For NiPdPt2Si4 (Pm), we searched for the pressure that brings the lattice parameter b to 3.35 Å, allowing a deviation of 0.01 Å, using MACE-MPA-0 as implemented in MACE 0.3.16. Runs are available at 0, 5, 10, 15 and 20 GPa and at no other settings.

Beginning at 5 GPa, we find 3.45 Å.

The value so far is too high. Since pressure usually shortens the lattice parameters, the next run moved to 15 GPa, which gave 3.37 Å.

The direction was right, but the step was too small. A run at 20 GPa gives 3.35 Å.

This is within the tolerance of the target value, so the search ends here after three runs.